We sought the strain along [001] under uniaxial stress at which the density of Sn3SeS2 (C2/m) reaches 5.510 g/cm³, within 0.004 g/cm³, using rev-vdW-DF2 calculations in VASP. Runs can be carried out only at -2, -1, 0, +1 and +2 %, with no intermediate settings.

At −1 %, the initial run returns 5.535 g/cm³.

So far the value is too high. It is known that stretching a crystal usually lowers its density, and the search therefore continues with +1 %, for which we obtain 5.492 g/cm³.

The linear estimate based on the last two runs is about +0.2 %, and the closest setting that can be used, 0 %, gives 5.513 g/cm³.

This agrees with the target of 5.510 g/cm³ within the tolerance, and the search therefore ends here.